Candidates are 11 films that contain aluminium. Want electron affinity at 4.03 eV, within 0.03 eV. r2SCAN in VASP 6.6.1, one at a time. Relaxation was done separately, with PBE.

Known from earlier runs: the band gap of each candidate. See the table.

\begin{tabular}{lrrr}
\hline
candidate & crystal structure & film & band gap (eV) \\
\hline
AlInP2(11-20) & R3m & 4.0 Å & 2.38 \\
Al4GaP5(100) & I-4m2 & 5.8 Å & 0.69 \\
AlGaBiSb(11-20) & – & 9 Å, Bi at the surface & 0.77 \\
AlP(10-10) & wurtzite & 6.7 Å & 2.16 \\
Al3Ga2As5(100) & – & 8 Å, As at the surface & 1.47 \\
Al2InP3(100) & Cmc2\_1 & 17.9 Å & 2.02 \\
GaAlN2(010) & Cm & 6.3 Å & 2.66 \\
AlSb(110) & zinc blende & 11.0 Å & 0.80 \\
Al6Ga4Sb5As5(100) & – & 8 Å, Sb at the surface & 0.84 \\
InAlN2(11-20) & P3m1 & 8.3 Å & 1.28 \\
Al2O3(010) & Pnnm & 14.6 Å & 3.77 \\
\hline
\end{tabular}

We pick using a trend seen before in films that contain aluminium. Those with a larger band gap mostly have a smaller electron affinity. The trend is not assumed beyond films that contain aluminium.

First candidate: GaAlN2(010). Electron affinity: 3.45 eV. Too low a result points to a smaller band gap, and InAlN2(11-20), at 1.28 eV, is calculated next, yielding 4.16 eV. From the last two results, a straight line points to a band gap of about 1.53 eV. Ran Al3Ga2As5(100) (1.47 eV): 4.02 eV. This is the crystal we were looking for. The search ends.